At which strain along [0001] under uniaxial stress does the transverse strain of RuBiO3 (R3c) come to 0.21 %, within 0.04 %? This is found out here by a series of calculations with SevenNet-l3i5, carried out in SevenNet. Runs are restricted to a fixed set of settings, namely -1.5, -0.75, +0.75 and +1.5 %.

The search is started at -1.5 %, where 0.39 % is obtained.

A value that is too high has been obtained. As a crystal that is stretched in one direction usually shrinks across it, the next run is made at -0.75 %. This run yields 0.20 %.

The target is therefore met within the tolerance, and the search ends here after two runs.

If the runs are interpolated, exactly 0.21 % would be reached at about -0.789 %.